In2AsP (P-4m2): finding the share of In replaced by Ga that gives a wanted longitudinal speed of sound

At what share of In replaced by Ga does the longitudinal speed of sound of In2AsP (P-4m2) reach 4.14 km/s, within 0.04 km/s? Calculations with SevenNet-0 in SevenNet 0.13.0 were used to find out. Calculations are available only at the following settings: 0, 25, 50, 75 and 100 %.

The search begins at 100 %, which gives 4.84 km/s. The first run sat at one end of the available settings and its value came out too high. That leaves only the settings on one side, so the next run uses 75 %, which gives 4.63 km/s. A straight line through the last two runs reaches the target at about 17 %. The nearest available setting is 25 %, which gives 4.12 km/s. This is within the tolerance of the target, so the search stops here after three runs.